Picking a candidate from crystals with the Heusler structure with a given density of states near the Fermi level

Out of 8 crystals with the Heusler structure, the goal is one with a density of states near the Fermi level of 0.404 states/eV per atom, within 0.020 states/eV per atom. Candidates are calculated one after another with optB88-vdW in CP2K. The crystal structures were relaxed beforehand with PBEsol, not with the method used for these values. The table below gives the known mean atomic mass of each candidate.

| candidate | mean atomic mass (u) |
|---|---|
| LiAl2Pd | 42 |
| TiZnPd2 | 82 |
| LiGa2Ir | 85 |
| TiAgPd2 | 92 |
| TiNbMo2 | 83 |
| TiPd2Ir | 113 |
| TiHgPd2 | 115 |
| LiAl2Ir | 63 |

What helps in picking candidates is that, for crystals with the Heusler structure, earlier results mostly pair a higher mean atomic mass with a higher density of states near the Fermi level.

The calculation for TiPd2Ir, the first candidate, gives 0.896 states/eV per atom.

The result is above the target, so I moved to a crystal with a lower mean atomic mass, namely TiZnPd2 (82 u). That gives 0.787 states/eV per atom.

We are above the target, so I chose LiAl2Pd, which has a lower mean atomic mass (42 u). The calculation gives 0.222 states/eV per atom.

Drawing a straight line through the last two points, the target sits near a mean atomic mass of 55 u. The closest remaining crystal is LiAl2Ir, at 63 u, which gives 0.389 states/eV per atom.

So this crystal is the one, found after four runs.